Search among 10 crystals of space group P-6m2 for a density of 10.10 g/cm³ within 0.40 g/cm³, calculating one candidate at a time with SevenNet-0 in SevenNet.

Each candidate with its known mean atomic mass:

| candidate | mean atomic mass (u) |
|---|---|
| HfNbN2 | 74.85 |
| TaW2N3 | 98.44 |
| Cr3WN4 | 49.48 |
| NiCuIr2 | 126.67 |
| InCuPCl | 61.20 |
| Ru4SiGe | 84.17 |
| La4As2O3 | 83.72 |
| In2CdSnO6 | 55.68 |
| In3Ni8Bi | 85.25 |
| Ni8SiGe3 | 59.63 |

Among crystals of space group P-6m2, a higher mean atomic mass has mostly gone with a higher density in earlier results. The choice follows this.

Beginning with InCuPCl, the result is 4.26 g/cm³.

That is too low, so the next candidate has a higher mean atomic mass: TaW2N3, with 98.44 u. It gives 15.49 g/cm³.

The last two results, joined by a straight line, reach the target at a mean atomic mass of approximately 80.57 u. The next candidate is therefore La4As2O3 (83.72 u), giving 6.09 g/cm³.

Linear estimate from the last two results: mean atomic mass about 90.00 u. Closest remaining is In3Ni8Bi, at 85.25 u, giving 9.79 g/cm³.

This crystal meets the target of 10.10 g/cm³ within tolerance. Search ends.